Search for a given formation energy among crystals of space group P422

Which of 13 crystals of space group P422 has a formation energy of -2.808 eV/atom, within a tolerance of 0.100 eV/atom? To answer this, the formation energy is computed for each candidate in turn with PBE in VASP 6.6.1.

The table below lists the mean nearest-neighbour distance of every candidate, taken from earlier calculations.

| candidate | mean nearest-neighbour distance (Å) |
|---|---|
| TaNbS8 | 2.2729 |
| HfTi2MoO8 | 1.9451 |
| HfWTe8 | 2.8702 |
| Mn2In8NiCu | 2.7792 |
| Mn2In8CuAu | 2.8145 |
| Ta8Co3Ni | 2.5636 |
| Ta8CoNi3 | 2.5638 |
| ZrHfGe2O8 | 1.8757 |
| CaAl4PbSe8 | 2.5333 |
| TaSbS8 | 2.2450 |
| TaVTe8 | 2.8441 |
| HfTi2VO8 | 1.9259 |
| Nb8FeCoSi2 | 2.5682 |

For crystals of space group P422, the mean nearest-neighbour distance and the formation energy have been found to rise together in most cases, which informs the selection of the next candidate.

For HfWTe8, the first candidate, the formation energy is found to be -0.237 eV/atom. Because this value is above the target, the next calculation concerns HfTi2MoO8, whose mean nearest-neighbour distance is smaller, at 1.9451 Å. It returns -2.742 eV/atom. The value lies within the tolerance of the target, and the crystal sought has been identified after two runs.